## Finding the strain along [010] under uniaxial stress at which MoPb2O5 (C2/m) reaches a set transverse strain

For MoPb2O5 (C2/m), find the strain along [010] under uniaxial stress at which the transverse strain comes to 0.55 % within 0.06 %. Each run is a calculation with r2SCAN in VASP 6.6.1. The setting must be one of -2, -1, +1 and +2 %, as no other runs are possible.

To begin, +2 % is tried, giving -0.57 %. So far the result is too low, and a crystal that is stretched in one direction usually shrinks across it. This points to -1 % as the next setting. It gives 0.29 %. The straight line through the last two points meets the target near -1.9 %. Next, then, is -2 %, with 0.58 %. Here the result meets the target of 0.55 % within the tolerance, and the search is finished.